## Finding a given formation energy among crystals of four elements

A formation energy of -1.24 eV/atom, within 0.09 eV/atom, is sought among 11 crystals of four elements. The formation energy of each candidate is obtained separately from a PBE calculation in the unnamed plane-wave code.

The following table gives, for each candidate, the mean nearest-neighbour distance obtained in earlier calculations.

\begin{tabular}{lr}
\hline
candidate & mean nearest-neighbour distance (Å) \\
\hline
HfNbCN (P3m1) & 2.28 \\
Sr2RuSnO6 (P4/mmm) & 2.17 \\
Zn4Cd4Te7S (Cm) & 2.66 \\
Ti3VSi2Ge2 (Pmmm) & 2.59 \\
Ta3Nb2VN6 (P3) & 2.08 \\
GaCoAgSb (Pmn2\_1) & 2.53 \\
Y2HfNbO7 (Cm) & 2.08 \\
PdPtRu3Si5 (P4mm) & 2.57 \\
ZnCoPdPt (Pmm2) & 2.65 \\
KNaNb2O6 (R3) & 2.05 \\
Ca2GaSbO6 (P4/mmm) & 2.08 \\
\hline
\end{tabular}

Earlier results for crystals of four elements point to a tendency for the formation energy to be higher when the mean nearest-neighbour distance is larger, and the search makes use of this. The first candidate is KNaNb2O6, with a calculated formation energy of -2.51 eV/atom. Since the result lies below the target, the next candidate should have a larger mean nearest-neighbour distance. The crystal HfNbCN, with 2.28 Å, gives -0.70 eV/atom. Following a straight line through the last two results, the target should lie at a mean nearest-neighbour distance of about 2.21 Å. The nearest candidate still available is Sr2RuSnO6, with 2.17 Å, and it gives -1.93 eV/atom. The search ends here without a match. Taken together, the results so far and the rule that guided the search place the mean nearest-neighbour distance of the wanted crystal between 2.17 Å and 2.28 Å, yet none of the untried candidates falls in that range. The closest value found was that of HfNbCN, at -0.70 eV/atom.